Aim of this experiment: find the thickness of a film with (100) faces that brings the minimum direct gap of MgF2 (rutile) to 8.89 eV (tolerance 0.01 eV). Method: HSE06@PBE, as implemented in GPAW. All structures come from a preceding relaxation carried out with PBEsol. No settings other than 4.6, 6.9, 9.3 and 11.6 Å can be used for a run.

The starting point is 9.3 Å, with a result of 8.86 eV.

This is too low, and one point alone does not tell us which way to move. The second run, at 6.9 Å, gives 8.80 eV.

Since the result moved away from the target, we switch sides and run at 11.6 Å, which yields 8.89 eV.

Since this value is within the tolerance, we stop here, after three runs.